The strain along [001] under uniaxial stress is sought at which SrSi2 (I4_1/amd) has a uniaxial stress of 1.65 GPa within 0.40 GPa. Each run is an r2SCAN calculation in VASP. The accessible settings are limited to -2.4, -1.2, +1.2 and +2.4 %.

The first run, at -1.2 %, gives -1.79 GPa. Because more stretching needs more tensile stress, a value that is too low calls for a move to +2.4 %. That setting gives 3.26 GPa. A straight line through the last two runs reaches the target at about +1.3 %. The nearest available setting, +1.2 %, gives 1.69 GPa. The result is within the tolerance, so the search stops here, after three runs.